Search over share of Ge replaced by Pb for a prescribed maximum gap near the Fermi level of GeO2 (rutile)

Objective: find the share of Ge replaced by Pb at which the maximum gap near the Fermi level of GeO2 (rutile) reaches 4.585 eV within 0.070 eV. Each run is a DD-r2SCANH+SOC calculation in the unnamed plane-wave code. Prior to these calculations, all structures were relaxed with HSE06. Runs are available only at the following settings: 0, 6.25, 12.5 and 25 %.

The initial calculation at 0 % yields 5.084 eV.

The first run used a setting at one end of the available range and gave a value above the target. Only settings on one side remain. The next run uses 6.25 % and gives 4.628 eV.

This meets the target within the tolerance, which concludes the search.